This page tracks a search through 14 films with (11-20) faces for an electron affinity of 7.40 eV within 0.04 eV, with each candidate calculated separately in VASP at the r2SCAN level. Structure relaxation was done separately with PBE before the calculations shown here.

From previous calculations we already know the band gap of each candidate. These values are listed here.

```
candidate        crystal structure    film  band gap (eV)
PtTeS(11-20)                  P3m1   3.8 Å            0.8
LiBiO3(11-20)                 R-3c  10.9 Å            0.3
Ga5As3P2(11-20)                R3m   4.0 Å            2.0
AlInAsP(11-20)                 R3m   8.2 Å            1.6
Al4C3(11-20)                  R-3m   6.7 Å            1.7
Al3GaPN3(11-20)               P3m1   5.0 Å            1.5
SnPbSeS(11-20)                 R3m   4.3 Å            1.6
LiAlO2(11-20)                 R-3m   8.5 Å            4.2
MgCdS2(11-20)                 P3m1   8.2 Å            2.9
ZnCdSeS(11-20)                P3m1   8.2 Å            2.2
AlGaInP3(11-20)               P3m1   8.0 Å            1.7
Al2CS(11-20)                   R3m   8.6 Å            0.9
In2SbAs(11-20)                P3m1   9.0 Å            1.2
Ge3C(11-20)                    R3m   3.7 Å            0.6
```

Earlier results for films with (11-20) faces show that those with a larger band gap mostly have a smaller electron affinity, and this guides which candidate to try next.

The first candidate is Ga5As3P2(11-20), and its electron affinity comes out as 3.65 eV. Below target. A candidate with a smaller band gap is taken: LiBiO3(11-20), band gap = 0.3 eV, giving 7.39 eV. That matches the target of 7.40 eV closely enough, and this crystal is the one the search was after.